# Searching crystals that contain zirconium for a chosen shear modulus

The task is to find, among 12 crystals that contain zirconium, a crystal whose shear modulus is 46.0 GPa, to within 5.0 GPa. Each candidate is calculated in turn with PET-OMAD-S in UPET. Earlier calculations already give the mean nearest-neighbour distance of each candidate, as listed in the table below.

```
candidate,structure,mean nearest-neighbour distance (Å)
ZrOs2,P6_3/mmc,2.696
ZrNbSiGe,Pmm2,2.640
ZrTiCN,P4/mmm,2.212
MgZrAl4N6,Cm,1.914
ScZrCo4Si4,Cmmm,2.350
MgZr2IN3,P4/mmm,2.292
LiZr4CuSb6,I-42m,2.857
Zr3NbC4,Pm-3m,2.303
ZrPdSi2,Pmn2_1,2.562
ZrW2MoN4,P2/m,2.177
ZrTiNbN3,P3m1,2.171
Zr2HfCN2,C2,2.266
```

Among crystals that contain zirconium, earlier results show a general pattern: where the mean nearest-neighbour distance is larger, the shear modulus is mostly lower. This helps guide the search.

Our first choice is ZrTiCN, and its shear modulus turns out to be 159.6 GPa. This is too high, so a crystal with a larger mean nearest-neighbour distance comes next: LiZr4CuSb6, with 2.857 Å. It gives 41.9 GPa. With this result the search ends: this crystal is the one that was looked for.